# Selection of crystals that contain magnesium by effective electron mass

The question addressed here is which of 11 crystals that contain magnesium has an effective electron mass of 0.29 mₑ, within 0.01 mₑ. The effective electron mass is calculated for one candidate at a time with AM05 in VASP. The atomic positions and cell shapes were taken from earlier relaxations carried out with PBE. For each candidate the band gap is known from prior calculations, as set out below.

\begin{tabular}{lrr}
\hline
candidate & structure & band gap (eV) \\
\hline
Mg6SeS5 & P3m1 & 2.699 \\
Ba2MgBr6 & P-3m1 & 2.694 \\
MgZn3Cd2O6 & C2 & 0.563 \\
Ba2MgF6 & P-3m1 & 5.229 \\
Mg2ZnCd3O6 & C2/m & 0.589 \\
Ba2MgCl6 & P-3m1 & 3.706 \\
Mg3ZnCd2O6 & C2/m & 1.366 \\
MgSnO2 & Imma & 1.805 \\
MgZnSi2O6 & R3 & 4.344 \\
MgZnSiGeO6 & R3 & 3.398 \\
MgZnGe2O6 & R3 & 2.752 \\
\hline
\end{tabular}

In crystals that contain magnesium, a larger band gap has usually been associated with a larger effective electron mass. This observation, limited to crystals that contain magnesium, guides the order in which candidates are examined.

The first calculation concerns Ba2MgCl6 and yields an effective electron mass of 0.51 mₑ.

Because this value is above the target, the next calculation concerns Mg2ZnCd3O6, whose band gap is smaller, at 0.589 eV. It returns 0.17 mₑ.

According to a straight line through the two most recent results, the target corresponds to a band gap of about 1.689 eV. The candidate closest to this value is MgSnO2, with 1.805 eV, and it produces 0.30 mₑ.

The result matches the target of 0.29 mₑ, so this crystal is the one sought, found after three runs.